Candidates among crystals of space group P2_1 for a set band gap

The target is a band gap of 3.989 eV with a tolerance of 0.200 eV, among 11 crystals of space group P2_1. Calculations use PBEsol in VASP 6.6.1, one candidate at a time.

Known values of mean atomic mass for all candidates:

| candidate | mean atomic mass (u) |
|---|---|
| LaNbO4 | 49.30 |
| Pd2Bi2TeSe | 139.56 |
| InCo2P | 65.91 |
| TiGeO4 | 30.75 |
| La2YAlO6 | 48.97 |
| IrRuSi2 | 87.36 |
| Al2CoPt | 76.99 |
| Pt2PN3 | 77.19 |
| CoRuSi2 | 54.04 |
| Co2SbAsS2 | 63.11 |
| YTaO4 | 55.64 |

Earlier results for crystals of space group P2_1 show that those with a higher mean atomic mass mostly have a smaller band gap. This guides the choice.

1. We begin with Pt2PN3. Its band gap comes out as 0.288 eV.
2. The last result is below the target, so TiGeO4 follows, whose mean atomic mass of 30.75 u is lower. It yields 3.982 eV.

This crystal is the match, and the search concludes.